In this example we ask at which share of Te replaced by S the lattice parameter a of Bi4Sb2Te9 (single layer) reaches 4.267 Å, within 0.020 Å. We answer the question with calculations using PET-OMAD-S in UPET. Only the settings 0, 22.2, 66.7, 88.9 and 100 % are available for the calculations.

Our starting point is 88.9 %, which gives 3.999 Å. Because the value is too low and one run gives no sense of direction, we make a second run, at 100 %. This gives 3.953 Å.

The last two runs define a straight line, which crosses the target at approximately 24 %. At the nearest available setting, 22.2 %, we obtain 4.253 Å. The value agrees with the target of 4.267 Å within the tolerance, which concludes the search after three runs.